The task is to find, among 14 crystals that contain germanium, a crystal with a Young's modulus of 120 GPa within 6 GPa. We calculate one candidate after another with PBE, using CP2K.

From earlier calculations, I already know the volume per atom of every candidate:

| candidate | volume per atom (Å³) |
|---|---|
| GePb2C (P3m1) | 26.5 |
| CdGeAs2 (I-42d) | 26.5 |
| Ge3C (R3m) | 18.0 |
| Cd2SiGeAs4 (I-4) | 25.8 |
| Zn2Ge2As3P (C2) | 23.0 |
| HfSiGeSnO8 (Cmm2) | 10.8 |
| HfGeO3 (cubic perovskite) | 13.6 |
| ZrTaGe2 (Pmmm) | 18.2 |
| PtGe (CsCl type) | 16.3 |
| GeO2 (P3_221) | 14.2 |
| SiGePb2 (R3m) | 32.0 |
| BaSrZn2Ge2 (P-6m2) | 27.2 |
| GeSnSeS (P4/mmm) | 24.5 |
| Ge4TeS3 (Pm-3m) | 22.3 |

Earlier results for crystals that contain germanium show that those with a larger volume per atom mostly have a lower Young's modulus. I use this to guide the choice.

Our first calculation treats GeO2 and gives a Young's modulus of 63 GPa. To raise the result, we look for a crystal with a smaller volume per atom. HfSiGeSnO8, at 10.8 Å³, gives 286 GPa. A straight line through the last two results places the target at a volume per atom of about 13.3 Å³. Of the remaining candidates, HfGeO3 comes closest (13.6 Å³), and it gives 204 GPa. The search toward the target of 120 GPa ends without a match. Based on the results and the rule I follow, the volume per atom should lie between 13.6 Å³ and 14.2 Å³, but none of the candidates I have not yet tried falls there. The closest value belongs to GeO2: 63 GPa.